# Search for the biaxial strain in the (100) plane that gives Cu4SiGeTe6 (Cm) a target volume per atom

The search concerns Cu4SiGeTe6 (Cm): which biaxial strain in the (100) plane gives a volume per atom of 25.874 Å³, within 0.040 Å³? It is carried out with r2SCAN in the unnamed code. The available settings are limited to -2.4, -1.6, -0.8 and 0 %.

First, -0.8 % is tried, giving 26.144 Å³. So far the result is too high. It is known that stretching a crystal usually gives it more volume. The next setting was therefore -2.4 %, which gave 25.584 Å³.

A straight line through the two latest results meets the target at about -1.57 %. The setting -1.6 % is taken as nearest and gives 25.865 Å³. The target is reached within the tolerance, and the search is stopped.